For WSe2 (single layer), the mean nearest-neighbour distance should be 2.4006 Å, within 0.0050 Å. Which share of Se replaced by S gives this? PBEsol calculations in GPAW 26.7.0 are used to find out. The choice of setting is limited to 0, 16.7, 50, 83.3 and 100 %.

At 0 %, the first run gives 2.5235 Å. Run one used an end setting and came out too high. That leaves settings on one side only. Next is 50 %, which gives 2.4384 Å. A straight line through the last two runs reaches the target at about 72 %. The nearest available setting is 83.3 %. It gives 2.4122 Å. A linear estimate from the last two runs gives about 98 %. The closest setting we can use is 100 %. The result is 2.3998 Å. This is within the tolerance. The search ends.